### Tuning the lattice parameter a of NaLi2Sb (Heusler) through the pressure

The question is at what pressure the lattice parameter a of NaLi2Sb (Heusler) equals 6.4620 Å, give or take 0.0200 Å. Each run is an LAK calculation in VASP 6.6.1. Keep in mind that runs are restricted to 0, 2.5, 5 and 7.5 GPa.

We start at 0 GPa and get 6.8323 Å. So far the result is too high. We know that pressure usually shortens the lattice parameters. That points to 5 GPa, which gives 6.5423 Å. Going by a straight line through the last two results, the target should be near 6.4 GPa. At 7.5 GPa, the nearest setting, we get 6.4542 Å. Good enough. The search is finished.